### Picking out one of the crystals that contain barium by its volume per atom

The task is to pick, from 11 crystals that contain barium, one with a volume per atom of 13.020 Å³, allowing 1.000 Å³ either way. The volume per atom of each candidate is calculated with PBEsol in Quantum ESPRESSO, one at a time. The table below gives the known mean atomic mass of each candidate.

```
candidate              mean atomic mass (u)
BaCaZrHfO6 (F-43m)                       54
BaFeSn2O6 (P4/mmm)                       53
BaHfN2 (R3m)                             86
BaAlGaBr2O3 (P-62c)                      55
Ba2LaCu3O7 (Pmmm)                        55
Ba4Te3S (Pm-3m)                         121
Ba3Pb2O7 (I4/mmm)                        78
Ba2Fe2S2OF2 (I4/mmm)                     56
BaZr2PbO6 (Amm2)                         62
BaSrSi (half-Heusler)                    84
Ba2CaSi6 (P-3m1)                         54
```

To choose among the candidates, we relied on a trend seen in earlier results for crystals that contain barium: a higher mean atomic mass mostly goes with a larger volume per atom. We start with Ba3Pb2O7. Its volume per atom is 16.745 Å³. We need to bring the value down, so the next crystal should have a lower mean atomic mass. We pick Ba2Fe2S2OF2 (56 u) and get 17.317 Å³. The result for Ba2Fe2S2OF2 moved away from the target, against the rule of thumb. So the mean atomic mass is not all that counts, and we continue the search. We need to bring the value down, so the next crystal should have a lower mean atomic mass. We pick BaFeSn2O6 (53 u) and get 13.290 Å³. This is the crystal we were looking for, so the search ends here after three runs.